TiSiC2 (Cm): solving for the biaxial strain in the (001) plane at a wanted effective hole mass

Target: effective hole mass of TiSiC2 (Cm) equal to 0.946 mₑ within 0.004 mₑ, varying biaxial strain in the (001) plane. Method r2SCAN, code unnamed. The input structures are PBE-relaxed. The setting can only take the values -1.6, -0.8, 0, +0.8 and +1.6 %.

Starting at 0 % gives 0.890 mₑ. The value is below target. To find the direction, a second run at +0.8 % gives 0.904 mₑ. That step went the right way but not far enough, so next is +1.6 %: 0.947 mₑ. The target was 0.946 mₑ, and this result is within the tolerance, which ends the search. If exactly 0.946 mₑ is wanted, interpolating the runs gives roughly +1.581 %.